Here we search for a minimum direct gap of 1.281 eV, within 0.200 eV, among 14 crystals of four elements. Candidates are calculated one at a time with HSE06@PBE in GPAW. The structures used here come from an earlier relaxation with PBEsol.

The following table gives the known mean atomic mass for each candidate.

```
candidate   structure  mean atomic mass (u)
AlInAsP        Pmn2_1                    62
Y3AlIn2N6        P31m                    51
HfSi2GeO8        Cmm2                    36
MgGaInO4         Imma                    39
K2S3N2O3           Pm                    25
CsNaGeBr6       F-43m                    79
TaNbAg2O6        Amm2                    59
Ca6P2TeC       P4/mmm                    44
CsRbAu2O4        Amm2                    85
Mg2Pb3SeS4       Imm2                    88
LiNbZnO4       P4_122                    33
Cd4TeSeS2       P-4m2                    90
Ca4SbPO          I4mm                    47
CaHfAl2O6       I-42m                    37
```

Earlier results for crystals of four elements show that those with a higher mean atomic mass mostly have a smaller minimum direct gap. We use this to guide the choice.

The first candidate is AlInAsP, and its minimum direct gap comes out as 2.019 eV.

The result is above the target. We therefore pick a crystal with a higher mean atomic mass, CsNaGeBr6 (79 u), and get 1.212 eV.

We are within the tolerance now, so the search stops here with this crystal after two runs.